The volume per atom of GeO2 (rutile) depends on the strain along [100] under uniaxial stress. We look for the strain along [100] under uniaxial stress at which it equals 9.647 Å³, within 0.005 Å³. All runs use PBEsol in VASP. Runs are possible only at the settings -1.6, -0.8, 0, +0.8 and +1.6 %.

At 0 %, the calculation gives 9.605 Å³. We have a value that is too low. It is known that stretching a crystal usually gives it more volume. That points the search toward +1.6 %. With +1.6 % we obtain 9.650 Å³. The result agrees with the target 9.647 Å³ within the tolerance. We stop after two runs.